This search looked for a crystal among 12 films that contain silicon whose ionisation energy was 8.5 eV to within 0.2 eV. Each candidate was calculated separately with rSCAN in VASP 6.6.1. Structural relaxation had been done earlier with PBEsol, and those structures were used as input. Earlier calculations had already given band gap for every candidate. These values are listed below.

| candidate | crystal structure | film | band gap (eV) |
|---|---|---|---|
| Si2GeN4(010) | P2_1/m | 7.4 Å | 1.29 |
| Si5Sn(100) | I-4m2 | 7.9 Å, H-capped | 1.04 |
| SiGeO4(010) | Cmmm | 15.3 Å | 2.68 |
| NaSi2(001) | P4_132 | 6.4 Å | 0.32 |
| SiC(110) | zinc blende | 12.3 Å, H-capped | 2.21 |
| TiSiN2O(010) | Cc | 11.6 Å | 2.14 |
| SiO2(110) | I-42d | 8.8 Å | 4.23 |
| TiSiO4(001) | P2_1 | 4.8 Å | 1.21 |
| SiPbC2(11-20) | R3m | 10.2 Å | 0.49 |
| Si3Ge(100) | Fmm2 | 11.7 Å, H-capped | 1.03 |
| Si2SeO3(0001) | – | 7 Å, Se at the surface | 2.80 |
| Si2GeSn(11-20) | R3m | 8.2 Å, H-capped | 1.43 |

Among films that contain silicon, a larger band gap had mostly gone with a higher ionisation energy in earlier results, and the choice was guided by this.

For the first candidate, Si3Ge(100), the calculated ionisation energy was 4.7 eV.

Being too low, the value called for a crystal with a larger band gap. SiO2(110), at 4.23 eV, was chosen and gave 8.6 eV.

The tolerance was met with this crystal, and the search ended.